**Screening crystals of space group I4/mmm by maximum zone-centre phonon frequency without LO shift**

Calculations with r2SCAN, run in the unnamed plane-wave code, are used here to find which of 15 crystals of space group I4/mmm has a maximum zone-centre phonon frequency without LO shift of 217.39 cm⁻¹, within a tolerance of 20.00 cm⁻¹, testing one candidate at a time. The table below gives the mean nearest-neighbour distance for each candidate, taken from earlier calculations.

```
candidate  mean nearest-neighbour distance (Å)
HfTi2N3                                 2.1000
Y2BiO2                                  2.4911
Ba2ZrO4                                 2.2565
MnCo5Pd2                                2.5990
Sb2SeO2                                 2.4390
CuAuSn                                  2.6853
NbMo2                                   2.7478
FePt2                                   2.6517
Hf2TiC3                                 2.2218
BaCu2As2                                2.6405
Mg4Bi2O                                 2.4207
VPb2O4                                  2.1217
Nb2W2C3                                 2.1353
YSc4N5                                  2.2220
Zr2Ag                                   3.0240
```

In earlier results for crystals of space group I4/mmm, the mean nearest-neighbour distance and the maximum zone-centre phonon frequency without LO shift have mostly moved in opposite directions, so that a larger mean nearest-neighbour distance meant a lower maximum zone-centre phonon frequency without LO shift. The search follows this trend.

For HfTi2N3, tried first, the maximum zone-centre phonon frequency without LO shift is 616.45 cm⁻¹.

This is too high, so the next candidate should have a larger mean nearest-neighbour distance: FePt2, with 2.6517 Å. It gives 263.10 cm⁻¹.

Following a straight line through the latest pair of results gives a mean nearest-neighbour distance of about 2.7231 Å. At 2.7478 Å, NbMo2 is the closest candidate left, and it gives 266.10 cm⁻¹.

The rule of thumb does not hold for NbMo2, whose result moved away from the target. Other things besides the mean nearest-neighbour distance matter, so the search continues. To bring the value down toward the target, we take Zr2Ag, with a larger mean nearest-neighbour distance of 3.0240 Å. Its result is 206.50 cm⁻¹.

The value now falls within the accepted range around the target, so this is the crystal the search was after.